### Thickness of a film with (110) faces needed for a given mean nearest-neighbour distance in Si (I4_1/amd)

Goal: find the thickness of a film with (110) faces at which the mean nearest-neighbour distance of Si (I4_1/amd) reaches 2.4411 Å, within 0.0010 Å. Calculations with PBEsol in VASP 6.6.1. We can compute at 6.7, 11.8, 16.9 and 21.9 Å, and at no setting in between.

The starting run, at 16.9 Å, yields 2.4559 Å.

The value is above target. To find the direction, a second run at 11.8 Å gives 2.4415 Å.

Close enough to the target of 2.4411 Å. Search finished.